Finding the strain along [010] under uniaxial stress at which Ta2FeBiO8 (Cm) has the desired mean nearest-neighbour distance

The aim is to find the strain along [010] under uniaxial stress at which the mean nearest-neighbour distance of Ta2FeBiO8 (Cm) comes to 2.0103 Å, within 0.0005 Å. Calculations with PET-OMat-S in UPET 0.3.1 are used for this. Runs may be made at -1, 0, +1 and +2 %. No other settings are possible.

The first run, at 0 %, gives 2.0072 Å. As stretching a crystal usually moves its atoms apart, and the present result is too low, the setting +2 % lies on the appropriate side. Its run gives 2.0134 Å. From a straight line through the last two points, about +1.0 % is expected to meet the target. The nearest setting is +1 %, and it gives 2.0103 Å. This result, 2.0103 Å at +1 %, meets the target of 2.0103 Å. The search ends after three runs.